Screening crystals that contain sulfur by minimum direct gap

This search goes through 14 crystals that contain sulfur to find one with a minimum direct gap of 0.565 eV, within 0.100 eV. Candidates are calculated one by one with LDA, using CP2K 2026.2. The table below lists the mean atomic mass of each candidate, which is already known.

```
candidate	structure	mean atomic mass (u)
Mg3Cd2Se2S3	R3m	55.2
Cd4Pb2Se3S3	P3m1	99.8
GeS2	I-42d	45.6
CdPb2SeS2	P3m1	111.7
ZrS2	Pca2_1	51.8
MoTeS	Cm	85.2
GeSnSeS	R3m	75.6
In2S3	R-3c	65.2
CdZnS2	P3m1	60.5
Zn3Se2S	P3m1	64.4
Pb6Te2Se3S	Pm	147.3
Zn4TeSeS2	P3m1	66.5
Ca3SO6	P2_1/m	24.8
Ca2SO	P-4m2	32.1
```

For crystals that contain sulfur, earlier results give a useful rule: when the mean atomic mass is higher, the minimum direct gap is mostly smaller. The choice below follows this rule. We start with Zn4TeSeS2, which gives 0.185 eV. The value is short of the target, so a crystal with a lower mean atomic mass comes next. For Mg3Cd2Se2S3, with 55.2 u, the result is 1.593 eV. Linear estimate: a mean atomic mass of about 63.5 u. Nearest candidate left: Zn3Se2S, with 64.4 u. Result: 1.297 eV. The result is above the target. The next choice is a crystal with a higher mean atomic mass: In2S3, at 65.2 u. It gives 0.603 eV. This crystal meets the target of 0.565 eV within the tolerance. The search ends here, after four runs.